Finding a crystal with a target density among crystals that contain sulfur

This search asks which of 10 crystals that contain sulfur reaches a density of 6.354 g/cm³, with a tolerance of 0.080 g/cm³. The calculations use WC in GPAW and treat the candidates one by one.

To guide the search, we use the mean atomic mass, which is already known for every candidate and is listed in the following table.

| candidate | mean atomic mass (u) |
|---|---|
| MgS2 (R-3m) | 29.48 |
| ZnS (zinc blende) | 48.72 |
| Mg2ZnCdSeS3 (Amm2) | 50.19 |
| Cd2Hg2SeS3 (P3m1) | 100.14 |
| TaNbS8 (P422) | 53.03 |
| CdZnS2 (P3m1) | 60.48 |
| AgGaS2 (P3m1) | 60.43 |
| InAgS2 (P3m1) | 71.70 |
| TaCu3S4 (P-43m) | 62.48 |
| SrAg2S2 (P-3m1) | 73.50 |

Earlier results for crystals that contain sulfur show that those with a higher mean atomic mass mostly have a higher density as well, and we can use this to guide our choice.

For Mg2ZnCdSeS3, the first candidate, the result is 3.626 g/cm³.

Since the result is too low, the next candidate should have a higher mean atomic mass. Cd2Hg2SeS3, at 100.14 u, gives 6.399 g/cm³.

We have found a suitable crystal: Cd2Hg2SeS3, with 6.399 g/cm³, after two runs in total.